So here's the problem: for CaMnSO2 (P4/mmm), what pressure gives a lattice parameter a of 3.6805 Å, to within 0.0020 Å? We'll work it out with LDA calculations in VASP 6.6.1. We can only run the calculation at a fixed set of settings, namely 0, 2, 4 and 6 GPa.

Starting at 0 GPa, the result is 3.7035 Å. The value so far is too high. We know that pressure usually shortens the lattice parameters, so the next setting should lie on the side that corrects this. That points to 2 GPa, which gives 3.6915 Å.

If we draw a straight line through the last two runs, it reaches the target at about 3.8 GPa. The nearest setting we can use is 4 GPa, and that gives 3.6802 Å. That meets the target of 3.6805 Å within the tolerance. The search took three runs in total.